The formation energy of crystals that contain cadmium and the search for a target value

Which of 11 crystals that contain cadmium has a formation energy of −2.446 eV/atom, within 0.060 eV/atom? To answer this, candidates are calculated one after another with LDA in Quantum ESPRESSO. Values of volume per atom from earlier calculations are collected for all candidates in the following table.

```json
[
  {"candidate": "CdPb2S3", "structure": "P-3m1", "volume per atom (Å³)": 22.8},
  {"candidate": "BaCd3O4", "structure": "Pm-3m", "volume per atom (Å³)": 14.7},
  {"candidate": "CdCu2SiTe4", "structure": "I-42m", "volume per atom (Å³)": 26.7},
  {"candidate": "CdPbS2", "structure": "R3m", "volume per atom (Å³)": 28.2},
  {"candidate": "ZnCd3O4", "structure": "Pm-3m", "volume per atom (Å³)": 11.9},
  {"candidate": "Zn2CdO3", "structure": "P3m1", "volume per atom (Å³)": 12.6},
  {"candidate": "CdSb", "structure": "Pbca", "volume per atom (Å³)": 27.4},
  {"candidate": "Mg4ZnCdO6", "structure": "P2/m", "volume per atom (Å³)": 9.7},
  {"candidate": "Cs2CdSe2O6", "structure": "R-3m", "volume per atom (Å³)": 17.4},
  {"candidate": "Ti2Cd", "structure": "I4/mmm", "volume per atom (Å³)": 16.9},
  {"candidate": "CdPtPb", "structure": "Imma", "volume per atom (Å³)": 20.5}
]
```

Among crystals that contain cadmium, a larger volume per atom has mostly come with a higher formation energy in earlier results. The search used this to decide which candidate to try.

The first calculation, for Cs2CdSe2O6, gives −1.543 eV/atom. The value lies above the target. The next candidate, Mg4ZnCdO6, has a smaller volume per atom of 9.7 Å³ and gives −2.478 eV/atom. The search stopped here, since this crystal gives the required value within the tolerance.